The aim is to find, among 15 crystals that contain oxygen, one with a mean nearest-neighbour distance of 2.651 Å, within 0.020 Å. Candidates are calculated one after another with r2SCAN in the unnamed code. The table below gives the mean atomic mass of each candidate, known in advance.

| candidate | structure | mean atomic mass (u) |
|---|---|---|
| MoTeO6 | I4/m | 39.9 |
| LiTaO3 | R-3c | 47.2 |
| Gd2O3 | Ia-3 | 72.5 |
| KSrCO3F | P-6m2 | 29.4 |
| Sr2Fe2Se2OF2 | I4/mmm | 55.4 |
| Mg4Cd3O7 | R-3m | 39.0 |
| TaAlO4 | Pc | 45.3 |
| TiNiO3 | R3c | 30.9 |
| LaYAl2O6 | P4/mmm | 37.8 |
| La2SnPbO2 | P4mm | 106.0 |
| NaO | P-62m | 19.5 |
| Mg2HfSnO6 | R3 | 44.2 |
| La2Hf2O7 | Fd-3m | 67.9 |
| InCu3O2 | Pmma | 56.2 |
| HfRu2PbO6 | P4/mmm | 68.4 |

Earlier results for crystals that contain oxygen show that those with a higher mean atomic mass mostly have a larger mean nearest-neighbour distance. This guides the choice of the next candidate.

KSrCO3F is calculated first. The result is 1.828 Å.

That is too low, so the next candidate has a higher mean atomic mass: La2SnPbO2, with 106.0 u. It gives 2.645 Å.

This crystal meets the target, which ends the search after two runs.